### Biaxial strain in the (0001) plane needed for a given in-plane stress in WS2 (P6_3/mmc)

This search varies the biaxial strain in the (0001) plane for WS2 (P6_3/mmc). The target is an in-plane stress of −2.821 GPa, give or take 0.600 GPa. The calculations use GFN1-xTB in tblite. Calculations can be done for -2.4, -1.2, +1.2 and +2.4 % and for no other setting.

The search begins with a run at −2.4 %, which gives −6.302 GPa.

The current value is too low. The next setting follows from physics, because more stretching needs more tensile stress. We choose +1.2 %. It yields 2.730 GPa.

The last two runs, joined by a straight line, hit the target near −1.0 %. The closest available setting is −1.2 %, which gives −3.010 GPa.

This result meets the target. The search stops after three runs.